The question is at which pressure the band gap of Al4GaIn3O12 (R3) reaches 3.01 eV, within 0.02 eV. We answer it with PBEsol calculations in VASP. Only the settings 0, 5, 10 and 20 GPa can be used here, so any value in between has to be judged from these runs.

At 0 GPa, the result is 2.66 eV. We began at the edge of the range of settings, and the value fell short. The search can only continue on the remaining side, and the next candidate is 10 GPa, giving 2.87 eV. A linear estimate from the last two runs puts the target near 16.7 GPa. We run at 20 GPa, the closest available setting, and get 3.02 eV. This is acceptably close to the target of 3.01 eV, so the search is complete.

The following table gives each run in turn, in the same order as they were made.

| pressure (GPa) | band gap (eV) |
|---|---|
| 0 | 2.66 |
| 10 | 2.87 |
| 20 | 3.02 |